This memo describes a search for the biaxial strain in the (0001) plane at which Zn2TeS (R3m) has a band gap of 0.308 eV, within 0.006 eV. Each run is a calculation with PBE+D3 in CP2K. Runs are possible at -1.6, -0.8, 0, +0.8 and +1.6 % and at no other setting.

The first run, at 0 %, gives 0.288 eV.

The value is below the target. With only one run it is not yet clear which direction raises it, so the next run is at −1.6 %, which gives 0.202 eV.

Since the last step made things worse, the next run is at +0.8 %, on the opposite side. The result is 0.311 eV.

That is within the accepted range of the target, so the search finishes here.

Interpolation between the runs puts the exact value of 0.308 eV at about +0.696 %.